At which number of layers does the minimum direct gap of SiS2 (P4_2/nmc) reach 2.650 eV, within 0.010 eV? r2SCAN+D3(BJ) calculations in VASP answer this. The available settings are 1, 2, 3 and 4 layers, and no others.

A first calculation at 2 layers yields 2.443 eV. The value falls short of the target. To find the direction, a second run is made at 3 layers. It gives 2.415 eV.

That moved away from the target. We switch to the other side, 1 layer, and get 2.647 eV. That meets the target 2.650 eV within the tolerance. Search complete after three runs.